### Finding the thickness of a film with (100) faces that gives FeCo2Ni2 (C2/m) its target net spin moment per atom

Task for FeCo2Ni2 (C2/m): tune the thickness of a film with (100) faces until the net spin moment per atom hits 1.472 μB, within 0.006 μB. All runs use PBE in SIESTA 5.4.2. The structures come from an earlier relaxation with PBEsol, a different method from the one used here. The setup allows runs at 3.5, 7.1, 10.6 and 14.2 Å and at no other settings.

At 3.5 Å the calculation returns 1.584 μB. The first run sits at an end of the available settings and comes out too high. That leaves settings on one side only. Next is 7.1 Å, which gives 1.525 μB. The value moves toward the target but does not reach it, so we go further to 10.6 Å: 1.502 μB. The trend is right but the step too small. We push on to 14.2 Å and obtain 1.474 μB. Target reached: 14.2 Å gives 1.474 μB. Total: four runs.